Finding a crystal with a wanted density of states near the Fermi level among crystals that contain bismuth

Using WC in GPAW, we will calculate the density of states near the Fermi level of 12 crystals that contain bismuth one by one until we find one at 0.48 states/eV per atom, allowing a deviation of 0.02 states/eV per atom. These calculations start from structures that had already been relaxed with PBE. The following table shows the mean atomic mass of each candidate, known in advance.

| candidate | structure | mean atomic mass (u) |
|---|---|---|
| PbBi | R-3m | 208.1 |
| ZrInCuBi | P4/nmm | 119.6 |
| Ga5Bi3P2 | Imm2 | 103.8 |
| Sr2NbBiO6 | P4/mmm | 57.3 |
| Sr2TiBiSe6 | P4/mmm | 90.6 |
| Sc2TaBiN4 | P-6m2 | 67.0 |
| Cu2GeBiP | P4mm | 87.9 |
| Y4Pd4SiBi | P4/m | 101.8 |
| BiAsO4 | P-4m2 | 58.0 |
| Pd2BiSb | P-6m2 | 135.9 |
| AlInBi2 | R-3m | 139.9 |
| Y4InPd4Bi | P4/m | 110.5 |

Among crystals that contain bismuth, those with a higher mean atomic mass have mostly shown a higher density of states near the Fermi level in earlier results. That rule guides the choice here.

Starting with Y4Pd4SiBi, the calculation yields 0.60 states/eV per atom.

Because the result is too high, we choose Sc2TaBiN4, whose mean atomic mass of 67.0 u is lower. Its result is 0.27 states/eV per atom.

A straight line through the last two results puts the target at a mean atomic mass of about 89.1 u. Among the crystals left, Cu2GeBiP comes nearest (87.9 u), and it gives 0.34 states/eV per atom.

That falls short, so the next candidate is Sr2TiBiSe6, with a higher mean atomic mass of 90.6 u. Its result is 0.48 states/eV per atom.

Here we have found the crystal we wanted, after four runs.